The question here is at which strain along [110] under uniaxial stress the minimum direct gap of Ba2ScNbO6 (P4/mmm) reaches 0.55 eV, within 0.01 eV. We answer it with revTPSS calculations in VASP. The structures used here come from an earlier relaxation with r2SCAN. The available settings are limited to 0, +1, +2 and +3 %.

The first run, at +1 %, gives 0.64 eV. That is too high, and a single run doesn't tell us which way to go, so a second run is made at 0 %. It gives 0.68 eV. Drawing a straight line through the last two results, we expect the target near +3.2 %. We take the closest available setting, +3 %, and get 0.55 eV. The result is close enough to the target, so we are done after three runs.

The table below lists all the runs described above, in the order in which they were made.

```
strain (%)  minimum direct gap (eV)
1                              0.64
0                              0.68
3                              0.55
```